## Tuning the uniaxial stress of AlNi (CsCl type) by strain along [111] under uniaxial stress

Using UPET with PET-OMAD-S, we searched for the strain along [111] under uniaxial stress that brought the uniaxial stress of AlNi (CsCl type) to 2.2 GPa, within a tolerance of 0.6 GPa. Only the settings -2, -1, +1 and +2 % were available for the calculations.

A first calculation was performed at -1 % and yielded -2.9 GPa.

It is known that more stretching needs more tensile stress. As the current value was too low, +1 % was tried next and yielded 2.6 GPa. With this value within the tolerance, the search ended.